Finding the biaxial strain in the (0001) plane that gives TiWSiC (R3m) the wanted strain normal to the plane

Using UPET with PET-MAD-S 1.6, we search for the biaxial strain in the (0001) plane at which the strain normal to the plane of TiWSiC (R3m) comes to 2.3 % within 0.2 %. Runs are only possible at the following settings: -2.4, -1.2, +1.2 and +2.4 %.

Our first run is at +2.4 % and gives −1.8 %. It is well established that a crystal that is stretched in a plane usually gets thinner across it. With the current value too low, the sensible next choice is +1.2 %, and it yields −0.9 %. From a linear estimate based on the last two runs, the target lies at about −3.1 %. Running at −2.4 %, the nearest available setting, yields 2.4 %. With the result inside the tolerance around the target of 2.3 %, the search is complete.